## Going through crystals that contain lead to match a band gap

Which of 10 crystals that contain lead has a band gap of 0.85 eV, within 0.20 eV? To find out, we run HSE06 calculations in VASP 6.6.1, one candidate per run. These calculations start from structures relaxed earlier with another method, namely PBEsol.

Already known for each candidate is its mean atomic mass, shown below.

```
candidate,structure,mean atomic mass (u)
MgHfTiPbO6,F-43m,55.4
Pb2SeS,P2/m,131.4
ZrSnPb2O6,I4mm,72.0
Zn3Pb2SeS4,R3m,81.8
ScPb2SbO6,Fm-3m,67.7
CoCu2PbSe4,I-42m,88.6
SiPbC2,P3m1,64.8
FePb2TeSe2,P3m1,126.0
CaZrSnPbO6,F-43m,55.3
Li2GePbS4,I-4,52.7
```

Earlier results for crystals that contain lead show that those with a higher mean atomic mass mostly have a smaller band gap, so we use that to choose. The search opens with CaZrSnPbO6, with a band gap of 4.76 eV. The value is too high. A crystal with a higher mean atomic mass is taken next, FePb2TeSe2 (126.0 u), and gives 0.00 eV. This undershoots. The search turns to Zn3Pb2SeS4, whose mean atomic mass is lower at 81.8 u. The result is 0.98 eV. That matches 0.85 eV, so the search ends here after three runs.